The task: find one of 10 films that contain barium whose density of states near the Fermi level is 0.57 states/eV per atom, within 0.01 states/eV per atom. We calculate candidates one by one with r2SCAN in the unnamed code. For each candidate, earlier calculations provide the mean nearest-neighbour distance. We list these values below.

```
candidate          crystal structure                     film  mean nearest-neighbour distance (Å)
BaMgAgGe2(100)                 I-4m2                    9.0 Å                               2.7630
Ba3Al2Si2(010)                     –  10 Å, Ba at the surface                               2.8814
Ba3IrSeO5(010)                     –  12 Å, Se at the surface                               2.1909
BaSi2(10-11)                  P6/mmm                   17.3 Å                               2.7045
BaCu(10-10)                 P6_3/mmc                   11.6 Å                               2.8301
Ba6Sr4Pd5O15(100)                  –  10 Å, Sr at the surface                               2.1967
Ba6Pd5Pb4O15(100)                  –  10 Å, Pb at the surface                               2.1870
Ba3IrSO5(010)                      –   12 Å, S at the surface                               2.1622
BaIrGe(100)                   P4/nmm                   10.5 Å                               2.6735
BaMo3Se3(0001)                P6_3/m                   11.2 Å                               2.6968
```

Earlier data on films that contain barium show a trend. Those with a larger mean nearest-neighbour distance mostly also have a higher density of states near the Fermi level. We let this trend guide the search. Ba6Sr4Pd5O15(100) goes first. It gives 0.28 states/eV per atom. The result lies below the target. The next candidate needs a larger mean nearest-neighbour distance. We take BaIrGe(100) (2.6735 Å) and get 0.57 states/eV per atom. That matches the target of 0.57 states/eV per atom, and we stop here after two runs.